Question: at which share of Cs replaced by K does the lattice parameter a of Cs2PtC2 (P-3m1) reach 5.19 Å, within 0.03 Å? We answer this with PBE calculations in the unnamed code. The list of possible settings is fixed: 0, 25, 50, 75 and 100 %. Runs at other settings are not possible.

We start at 75 %. The result is 5.37 Å. We are above the target. With one point the direction is unclear, so the next run is at 100 %. It yields 5.20 Å. That is within the tolerance of the target. The search ends here.